Which of 16 crystals that contain gallium has a band gap of 1.516 eV, to within 0.060 eV? To answer this, the band gap is calculated with optB88-vdW in CP2K for one candidate at a time. Previous calculations supply the following values of the volume per atom for the candidates.

| candidate | volume per atom (Å³) |
|---|---|
| GaAuTeS (Fmmm) | 23.7 |
| AlGa4As5 (R3m) | 24.0 |
| GaInAu2S4 (I-4) | 23.5 |
| GaInO3 (R3c) | 11.5 |
| AlGa4P5 (R3m) | 21.0 |
| ScGaN2 (R-3m) | 10.7 |
| GaAlAs2 (P-4m2) | 23.8 |
| GaAlAs2 (I-42d) | 23.8 |
| Ga5BSb2N4 (P3m1) | 16.0 |
| MgGaInO4 (R3m) | 12.1 |
| AlGa4SbAs4 (Cm) | 25.2 |
| GaIn2AsP2 (Cm) | 25.7 |
| Ga2AsN (Pmn2_1) | 17.2 |
| Al3Ga2InSb6 (P3m1) | 31.4 |
| GaCd2AgSe4 (I-42m) | 28.1 |
| GaInO3 (R3) | 12.0 |

For crystals that contain gallium, earlier results suggest that a larger volume per atom usually accompanies a smaller band gap, and the candidates are chosen with this in mind. GaIn2AsP2 is calculated first and gives 0.000 eV. To raise the result, the search moves to a smaller volume per atom, selecting GaInO3 (R3c) (11.5 Å³). The value obtained is 1.363 eV. This result is too low, so a crystal with a smaller volume per atom is taken next: ScGaN2, with a volume per atom of 10.7 Å³. It gives 1.555 eV. This identifies the crystal sought, and the search concludes after three runs.